For OsP2 (Pnnm), we vary the strain along [100] under uniaxial stress until the mean nearest-neighbour distance matches 2.292 Å to within 0.002 Å, calculated with PBEsol in CP2K. Only the settings -2, -1, 0, +1 and +2 % are admissible for the calculations.

We start at 0 % and obtain 2.283 Å.

+1 % is chosen next because the value is too low and stretching a crystal usually moves its atoms apart. This run gives 2.292 Å. This value falls inside the tolerance, which concludes the search.